## Finding the share of Si replaced by Bi that gives Si (Pm-3m) a chosen density

At which share of Si replaced by Bi does the density of Si (Pm-3m) come to 7.008 g/cm³, within 0.500 g/cm³? This is answered with r2SCAN in GPAW 26.7.0. Values can be obtained at 0, 25, 62.5, 87.5 and 100 %, but not in between.

The first setting is 0 %. It gives 2.893 g/cm³. The opening run used the extreme setting at one end. Its result was too low. So the search moves inward to 62.5 %. This gives 8.433 g/cm³. The results at 0 % and 62.5 % enclose the target. The next run is at 25 %, which lies between them. It gives 5.840 g/cm³. The settings 25 % and 62.5 % are neighbours. The target of 7.008 g/cm³ lies between their results. Neither result is within the tolerance. The closest is 25 %, with 5.840 g/cm³. A straight line between the two results reaches the target at about 42 %.